Which of 13 crystals of four elements has a formation energy of -0.3952 eV/atom, within 0.0800 eV/atom? The formation energy is calculated for one candidate at a time with PBEsol in SIESTA. Earlier calculations provide the volume per atom for every candidate, as shown in the following table.

| candidate | structure | volume per atom (Å³) |
|---|---|---|
| Ge2Sb2Te4Se | Cm | 29.324 |
| InAu2PdSb | P3m1 | 21.391 |
| Zn3Cd2Te3Se2 | R3m | 28.630 |
| Al2Ga2BiAs3 | Fmm2 | 25.166 |
| Si2GeSnO8 | P3m1 | 20.849 |
| Hg2SnTeSe2 | Imm2 | 25.399 |
| Ba2HfTiO6 | Pmm2 | 13.579 |
| TaAg3Te2Se2 | Cmm2 | 30.631 |
| Al3SbAsP | P3m1 | 24.374 |
| Ba2PbBiO6 | C2/m | 16.462 |
| LiAlPbAs2 | Pmmm | 25.719 |
| YNbCd2O6 | Fm-3m | 13.930 |
| Li5HfAs2N | P4/mmm | 14.735 |

Previous results for crystals of four elements point to a common trend, in which candidates with a larger volume per atom mostly have a higher formation energy. This trend is used to pick the next candidate. The first candidate is TaAg3Te2Se2, with a calculated formation energy of -0.1987 eV/atom. The result is above the target. The search therefore moves to a crystal with a smaller volume per atom, Ge2Sb2Te4Se (29.324 Å³), which gives -0.0915 eV/atom. The calculation for Ge2Sb2Te4Se did not follow the rule of thumb and moved away from the target. This means the volume per atom does not account for everything, and further candidates are tried. Because the value is too high, the search turns to Zn3Cd2Te3Se2, which has a smaller volume per atom (28.630 Å³). The calculation gives -0.3646 eV/atom. With this result inside the tolerance, the crystal is identified, and the workflow stops after three runs.